Using PBE+D4 in VASP 6.6.1, we search for the thickness of a film with (110) faces at which AlN (rock salt) has an electron affinity of 3.38 eV, to within 0.03 eV. Prior to these calculations, the structures were relaxed with PBEsol. Calculations are available only at 5.7, 11.5, 17.2 and 22.9 Å.

The calculation at 17.2 Å, the starting point, gives 3.27 eV. This is below the target, and a single run does not show which way to move, so a second run is made at 5.7 Å. It gives 3.80 eV. The target lies between the results at 5.7 Å and 17.2 Å, so the next run is at 11.5 Å, which lies between them. It gives 3.36 eV. With this, the search for 3.38 eV is complete after three runs.